### BiSbTe3 (single layer): maximum zone-centre phonon frequency without LO shift as controlled by biaxial strain in its plane

The question addressed here is what biaxial strain in its plane gives BiSbTe3 (single layer) a maximum zone-centre phonon frequency without LO shift of 149.4 cm⁻¹, to within 0.6 cm⁻¹. Each step is a calculation with SevenNet-0, carried out in SevenNet. The available settings are limited to 0, +1.5, +3 and +4.5 %.

The search begins at 0 %, which yields 157.0 cm⁻¹. The first run used a setting at one end of the available range, and its value was too high. Only settings on one side therefore remain, and the next is +3 %, which gives 149.2 cm⁻¹. The result falls within the tolerance, which completes the search. For exactly 149.4 cm⁻¹, interpolation between runs gives a setting of about +2.92 %.